### A target density among crystals that contain germanium

Among 13 crystals that contain germanium, we look for one with a density of 8.035 g/cm³, within 0.200 g/cm³. The density is calculated for one candidate at a time with LDA in GPAW 26.7.0.

The mean atomic mass needs no new calculation, since it is known for every candidate. Here it is.

| candidate | structure | mean atomic mass (u) |
|---|---|---|
| SiGe | Imm2 | 50.4 |
| NbGeC2 | P3m1 | 47.4 |
| Li6Zn2Pt6GeSn | Fmm2 | 95.9 |
| Si3GeC4 | P3m1 | 25.6 |
| Ge3C | P-4m2 | 57.5 |
| Fe3Ge | Cu3Au type | 60.0 |
| SiGeSe2S2 | C2 | 53.8 |
| BaRh2Ge2 | I4/mmm | 97.7 |
| NiPdSiGe | Pmn2_1 | 66.5 |
| SiGe3 | R3m | 61.5 |
| VRuGe2 | Heusler | 74.3 |
| SiGe5 | I-4m2 | 65.2 |
| Ga4GeSb2Se | I-42m | 84.3 |

For crystals that contain germanium, earlier results suggest a useful rule: where the mean atomic mass is higher, the density is mostly higher too. This helps decide which candidate to try.

For SiGe, tried first, the density is 3.994 g/cm³.

The result is below the target. Turning to a crystal with a higher mean atomic mass, we pick Ga4GeSb2Se (84.3 u) and get 5.509 g/cm³.

Too low, so we move to a higher mean atomic mass. The choice is BaRh2Ge2, whose mean atomic mass is 97.7 u, and its result is 8.084 g/cm³.

With this, the target of 8.035 g/cm³ is met within the tolerance, and the search among the crystals is over.